Which biaxial strain in the (110) plane brings the density of InP (zinc blende) to 4.894 g/cm³, give or take 0.009 g/cm³? The calculations below, done with LDA in SIESTA, settle it. Runs were only possible at -2.25, -1.5, -0.75 and 0 %, so the answer is limited to those points.

Starting at 0 %, the result is 4.818 g/cm³. So far the result is too low, and stretching a crystal usually lowers its density. That points to -0.75 %, and running it gave 4.865 g/cm³.

Based on a straight line through the previous two runs, about -1.21 % should do it. Running at -1.5 %, the nearest option, gives 4.911 g/cm³. Neither -1.5 % nor -0.75 % gets within tolerance, although 4.894 g/cm³ lies between their results and no setting sits between them. Best of the two is -1.5 % with 4.911 g/cm³. Linear interpolation suggests the target corresponds to about -1.22 %.